**Choice of biaxial strain in the (001) plane for a target density in NbCrO4 (I-4m2)**

For NbCrO4 (I-4m2), the density is to be brought to 4.84 g/cm³, within 0.01 g/cm³, by choice of biaxial strain in the (001) plane. Each run is a calculation with PBEsol in Quantum ESPRESSO 7.5. The calculations are restricted to the settings 0, +1, +2 and +3 %.

At 0 %, the first run yields 4.89 g/cm³. The value so far is too high. Since stretching a crystal usually lowers its density, the next run uses +2 %. It gives 4.80 g/cm³.

The linear estimate from the last two runs is about +1.1 %. The next run is at the nearest setting, +1 %, and gives 4.84 g/cm³. With 4.84 g/cm³ at +1 %, the condition is fulfilled after three runs.

All runs are summarised below, in the order of execution.

\begin{tabular}{lr}
\hline
strain (\%) & density (g/cm³) \\
\hline
0 & 4.89 \\
2 & 4.80 \\
1 & 4.84 \\
\hline
\end{tabular}